Finding a target effective hole mass among crystals of four elements

Among 9 crystals of four elements, which one has an effective hole mass of 0.962 mₑ, within 0.080 mₑ? I find out with r2SCAN calculations in GPAW 26.7.0, one crystal at a time. The table below lists the band gap of each candidate, taken from earlier calculations.

| candidate | structure | band gap (eV) |
|---|---|---|
| ZrTiGe2O6 | P4mm | 1.716 |
| AlGa2As2N | I-4m2 | 0.380 |
| Ba2TiPbO6 | Fm-3m | 1.976 |
| Zn6WMoN8 | Pm | 2.480 |
| AlGaInN3 | Imm2 | 1.601 |
| InCu2BTe4 | I-4 | 1.052 |
| HfTiPb2O6 | P4mm | 2.822 |
| Si2GeSnO8 | C2 | 4.167 |
| LaYH2O4 | Pm | 4.461 |

I choose the candidates using a trend from earlier results: among crystals of four elements, the effective hole mass is mostly larger where the band gap is larger.

My first calculation is for Zn6WMoN8, which gives 1.397 mₑ. Since the value is too high, I move to Ba2TiPbO6, whose band gap is smaller at 1.976 eV. The result is 1.185 mₑ. From a linear estimate through the last two results, I expect the target near a band gap of 1.446 eV. The closest remaining candidate is AlGaInN3, at 1.601 eV. It yields 0.434 mₑ. I draw a straight line through the last two points and read off a band gap of about 1.865 eV. Among those left, ZrTiGe2O6 (1.716 eV) is nearest, and I get 0.695 mₑ. After four runs, I have not found the crystal I am looking for. The results so far and the rule that guided the search put its band gap between 1.716 eV and 1.976 eV, but none of the candidates I have not yet tried falls in that range. The closest result was for Ba2TiPbO6, at 1.185 mₑ.